Biaxial strain in the (11-20) plane and the volume per atom of Cu (hcp)

This section determines the biaxial strain in the (11-20) plane at which the volume per atom of Cu (hcp) reaches 11.806 Å³, within 0.020 Å³. The question is answered by calculations with MEAM in LAMMPS. The set of permitted settings comprises 0, +1, +2 and +3 % and nothing beyond these.

An initial calculation at +2 % yields 12.095 Å³.

The result so far is too high. The relation that stretching a crystal usually gives it more volume determines the side on which the search continues, and the calculation at +1 % yields 11.942 Å³.

Drawing a straight line through the two most recent runs gives an estimate of about +0.1 %. Of the available settings, 0 % lies nearest, and the run there gives 11.806 Å³.

The result is therefore close enough to the target of 11.806 Å³, and the search ends after three runs.